Target: a volume per atom of 10.686 Å³ (within 0.010 Å³) for Ge2SiN4 (Cc). The biaxial strain in the (001) plane is varied and each setting is calculated with PBEsol in GPAW 26.7.0. The entries for this crystal cover -1.5, -1, -0.5 and 0 % and no other settings.

First run: −1.5 %, giving 10.613 Å³.
The current result is too low, and stretching a crystal usually gives it more volume. The search therefore moves to −1 %. This gives 10.688 Å³.
The result lies within the tolerance, and the search stops here.